# Picking a crystal from films with (11-20) faces that contain sulfur by its ionisation energy

Which of 9 films with (11-20) faces that contain sulfur has an ionisation energy of 4.74 eV, within 0.07 eV? To find out, the ionisation energy is calculated with r2SCAN in VASP 6.6.1, one candidate at a time. Each candidate's mean nearest-neighbour distance has been calculated before, and those values are collected below.

| candidate | crystal structure | film | mean nearest-neighbour distance (Å) |
|---|---|---|---|
| CdZnS2(11-20) | P3m1 | 5.9 Å | 2.3346 |
| La2SO2(11-20) | P-3m1 | 6.0 Å | 2.4356 |
| MgZn4S5(11-20) | R3m | 7.8 Å | 2.2858 |
| Li2S(11-20) | P6_3/mmc | 7.8 Å | 2.2959 |
| NaLuS2(11-20) | R-3m | 7.7 Å | 2.6194 |
| MgCdSeS(11-20) | P3m1 | 10.4 Å | 2.4817 |
| SnPb4TeS4(11-20) | R3m | 4.2 Å | 2.7243 |
| CdHgS2(11-20) | R3m | 8.3 Å | 2.4865 |
| PbS(11-20) | P6_3mc | 4.1 Å | 2.6775 |

The choice is guided by a trend seen in earlier results for films with (11-20) faces that contain sulfur: those with a larger mean nearest-neighbour distance mostly have a lower ionisation energy. The calculation begins with CdHgS2(11-20) and returns 6.03 eV. Being too high, the result points towards a larger mean nearest-neighbour distance, so SnPb4TeS4(11-20) is tried next. Its mean nearest-neighbour distance is 2.7243 Å, and it yields 4.69 eV. That falls inside the tolerance, so this is the crystal the search set out to find.